The aim is to find, among 12 crystals that contain germanium, a crystal whose mean nearest-neighbour distance is 2.482 Å to within 0.030 Å. The mean nearest-neighbour distance was computed with PBE in the unnamed code, one candidate at a time. The table below lists the mean atomic mass of each candidate, which is already known.

| candidate | structure | mean atomic mass (u) |
|---|---|---|
| Zr2Ta2Si3Ge | Pm | 87.65 |
| Si3Ge | C2 | 39.22 |
| CaHgGeSe3 | P-6 | 91.70 |
| Ti3Co3SiGe2 | P-6 | 54.86 |
| NiPtGe2 | Pmn2_1 | 99.76 |
| Ge5Sn3 | Amm2 | 89.91 |
| Ni8Si3Ge5 | Pm | 57.31 |
| Si3Ge3N8 | R-3m | 29.59 |
| Ta2NbGe6 | C222 | 98.95 |
| Zn4CdGeO6 | Cm | 45.21 |
| GeC | zinc blende | 42.32 |
| Ge2SiN4 | P2_1/m | 32.77 |

Among crystals that contain germanium, a higher mean atomic mass mostly goes with a larger mean nearest-neighbour distance, according to earlier results. This guides which candidate to try next.

We started with Zn4CdGeO6, which gives 1.985 Å.

Since the result is too low, we moved to a higher mean atomic mass and calculated Zr2Ta2Si3Ge (87.65 u), obtaining 2.650 Å.

This is too high, so the next candidate should have a lower mean atomic mass. We chose Ni8Si3Ge5, with a mean atomic mass of 57.31 u, which gives 2.328 Å.

We ended the search at this point. Both the values obtained so far and the rule used to pick candidates indicate that the wanted crystal should have a mean atomic mass between 57.31 u and 87.65 u. No candidate left untried lies in this window. The nearest value came from Ni8Si3Ge5 (2.328 Å).